The pressure is to be found at which TiSiSn2O8 (P3m1) has a volume per atom of 23.94 Å³, within 0.05 Å³. Calculations are done with rigid-ion Morse in LAMMPS 22 Jul 2025. Runs are restricted to the settings 0, 1, 2, 3 and 4 GPa.

At 0 GPa, the first result is 24.22 Å³. The value so far is too high. Since pressure lowers the volume per atom, 1 GPa was run next. It gave 23.96 Å³. The target of 23.94 Å³ is met within the tolerance. The search is complete after two runs.